Which of 12 crystals of three elements has an electron mean free path at 300 K of 2.86 nm, to within 0.60 nm? I answer it with r2SCAN in the unnamed code, one candidate after another. We already have the Fermi velocity for every candidate from earlier calculations. They are:

| candidate | structure | mean Fermi velocity (×10⁵ m/s) |
|---|---|---|
| TiAl2Rh | P4/mmm | 4.0 |
| Al2CuIr | P4/mmm | 7.4 |
| TiNbC2 | R-3m | 6.5 |
| HfTiN2 | P4/mmm | 7.5 |
| AlCuRh | half-Heusler | 6.1 |
| InAu2Pd | P4/mmm | 7.5 |
| InAg2Au | P3m1 | 11.5 |
| HfNbN2 | Pmm2 | 3.3 |
| RuMoGe | P-6m2 | 5.4 |
| InAu2Sn | P-6m2 | 10.9 |
| Al2NiCu | Heusler | 10.6 |
| InAg2Au | P-3m1 | 11.1 |

Among crystals of three elements, a higher Fermi velocity mostly goes with a longer electron mean free path at 300 K, according to earlier results. That guides which candidate I try. The first candidate is InAu2Pd, with an electron mean free path at 300 K of 8.05 nm. That is too high, so I take a crystal with a lower Fermi velocity next: AlCuRh, whose Fermi velocity is 6.1 ×10⁵ m/s. It gives 5.21 nm. A straight line through the last two results puts the target at a Fermi velocity of about 4.9 ×10⁵ m/s. Of the crystals left, RuMoGe comes nearest (5.4 ×10⁵ m/s), and it gives 10.58 nm. RuMoGe breaks the rule of thumb and lands further from the target. The Fermi velocity is only part of it. Since the result lies above the target, I pick HfNbN2, whose Fermi velocity is lower at 3.3 ×10⁵ m/s. It gives 3.38 nm. This meets the target 2.86 nm within the tolerance, and the search ends with this crystal.